# Finding the share of Cr replaced by Mo at which NbCr2 (cubic Laves) reaches a target volume per atom

We search for the share of Cr replaced by Mo at which the volume per atom of NbCr2 (cubic Laves) equals 13.29 Å³ within 0.20 Å³, using HSE12s in the unnamed plane-wave code. Runs can only be done at 0, 25, 75 and 100 %. Nothing in between is available.

The search begins at 25 %, with a result of 14.33 Å³. Too high so far, and one run alone gives no direction. At 0 %, the second run yields 13.39 Å³. That is close enough to the target of 13.29 Å³, so the search stops here after two runs.